At which strain along [001] under uniaxial stress does the volume per atom of Sr2RuSnO6 (I4/m) reach 12.75 Å³, within 0.01 Å³? Calculations with PBEsol in VASP 6.6.1 answer this. The calculations are limited to -1.6, -0.8, 0, +0.8 and +1.6 %.

A first calculation at 0 % yields 12.67 Å³. The value so far is too low. Since stretching a crystal usually gives it more volume, the next setting is +1.6 %, which gives 12.75 Å³. This lies close enough to the target of 12.75 Å³, and the search is complete after two runs.